Among 15 films that contain palladium, I look for one with a net spin moment per atom of 1.19 μB, allowing 0.07 μB either way. Each candidate is calculated separately with PBE in VASP.

The following table lists the density of states near the Fermi level for every candidate, as known from earlier calculations.

```
candidate,crystal structure,film,DOS within 0.2 eV of the Fermi level (states/eV per atom)
MnFeNiPd(100),Ama2,6.5 Å,0.9
NiPdPt2(110),Pmmm,4.5 Å,1.8
FeCo2Pd(110),P4mm,3.7 Å,1.0
CuPdRh(0001),–,"14 Å, Cu at the surface",1.5
FeCoPd(100),I4mm,5.6 Å,0.8
CoPd(10-10),R-3m,4.6 Å,1.3
Fe5Ni9Pd6(111),–,"10 Å, Pd at the surface",0.8
Co4Pd(010),Immm,7.1 Å,1.2
CoNi3PdPt(100),–,"13 Å, Pd at the surface",1.4
Co6Pd(100),C2/m,8.4 Å,1.1
Fe3Co2Pd(100),Cmmm,4.0 Å,0.9
FePd(110),P4/mmm,15.3 Å,0.8
Fe3Pd(010),Cmmm,6.3 Å,0.9
Ni2PdPt(110),Pmmm,8.7 Å,1.6
Co2Ni2PdPt(001),–,"13 Å, Pd at the surface",1.3
```

For films that contain palladium, earlier results suggest that the net spin moment per atom is mostly smaller where the density of states near the Fermi level is higher. I let this guide the search.

I begin the search with FeCoPd(100) and obtain a net spin moment per atom of 1.73 μB. Too high, so the next candidate should have a higher density of states near the Fermi level. I pick Co6Pd(100), with 1.1 states/eV per atom, which gives 1.54 μB. The linear estimate from the last two results is a density of states near the Fermi level of about 1.7 states/eV per atom. Among the remaining crystals, Ni2PdPt(110) with 1.6 states/eV per atom is nearest, and its result is 0.55 μB. The result lies below the target. Next I take CoPd(10-10), with a lower density of states near the Fermi level of 1.3 states/eV per atom, and obtain 1.14 μB. This candidate is the one I wanted, found after four runs.